**Solution sheet: biaxial strain in its plane and the film height of Mn2P2Te3S3 (single layer)**

Task: find the biaxial strain in its plane at which Mn2P2Te3S3 (single layer) has a film height of 3.275 Å, within 0.006 Å. The runs use SevenNet-0 in SevenNet. The choice of setting is limited to 0, +1, +2 and +4 %.

First run: 0 %. Result: 3.406 Å. The first value was too high, and it came from an end setting. Only one direction is open. The next run uses +1 % and gives 3.372 Å. Draw a straight line through the last two results. It meets the target near +3.9 %. So the next run is at +4 %, which gives 3.279 Å. That is close enough. The search took three runs.